Goal: find, among 8 crystals of space group Pmn2_1 that contain silicon, a crystal whose mean nearest-neighbour distance is within 0.020 Å of 2.428 Å. The mean nearest-neighbour distance of each candidate is calculated separately with rev-vdW-DF2 in CP2K. Known values of mean atomic mass for all candidates:

```
candidate	mean atomic mass (u)
Pd2SiSn	89.91
Pt2SiSn	134.24
PtIrSi2	110.87
PdPtSi2	89.42
SiSnS2F2	41.49
SrSiS2F2	36.30
HgSiB2C	52.46
Ag2SiSn	90.63
```

Among crystals of space group Pmn2_1 that contain silicon, a higher mean atomic mass has mostly gone with a larger mean nearest-neighbour distance in earlier results, and the search uses this as a guide.

First, Ag2SiSn is calculated. Its mean nearest-neighbour distance is 2.750 Å.

Above target, so the search moves to HgSiB2C, with a lower mean atomic mass (52.46 u), and obtains 1.902 Å.

Below target, so the search moves to Pd2SiSn, with a higher mean atomic mass (89.91 u), and obtains 2.559 Å.

The last two results, on a straight line, place the target near a mean atomic mass of 82.44 u. We take PdPtSi2, the closest of the rest at 89.42 u, and obtain 2.445 Å.

This is the crystal the search was looking for.